The question is at which biaxial strain in the (001) plane the Fermi velocity of MnGa (P4/mmm) reaches 5.212 ×10⁵ m/s, within 0.008 ×10⁵ m/s. Calculations with PBEsol in GPAW 26.7.0 answer it. Runs are available only at the following settings: 0, +0.5, +1 and +1.5 %.

The first run, at 0 %, gives 5.264 ×10⁵ m/s. The opening run used the extreme setting at one end. Its value lay above the target. The remaining candidates all lie on one side of it. Of these, +1 % comes next. It yields 5.158 ×10⁵ m/s. Drawing a straight line through the last two results gives about +0.49 %. The closest setting available is +0.5 %. It yields 5.214 ×10⁵ m/s. This value counts as a match for the target of 5.212 ×10⁵ m/s. The search ends here.

All runs described above appear in the following table. They are given in the order of execution.

```
strain (%),mean Fermi velocity (×10⁵ m/s)
0,5.264
1,5.158
0.5,5.214
```